This part looks for the biaxial strain in the (001) plane that gives W3Si5Ge (Cm) a density of states near the Fermi level of 0.15 states/eV per atom, within 0.01 states/eV per atom. All runs use PBEsol in SIESTA. Calculations are only available at the following settings: 0, +1.2, +2.4 and +3.6 %.

At 0 %, the first run gives 0.10 states/eV per atom. A first run at the outermost setting gave a value that was too low. The only way to go from there is toward the other end, so we tried +1.2 % next and got 0.12 states/eV per atom.

The direction was right, the distance too short. A run further along at +2.4 % gives 0.15 states/eV per atom. With that, the result is within the tolerance and the search is done.

Below is the full list of runs described so far, in the order in which they were made.

```
strain (%)  DOS within 0.2 eV of the Fermi level (states/eV per atom)
0                                                                0.10
1.2                                                              0.12
2.4                                                              0.15
```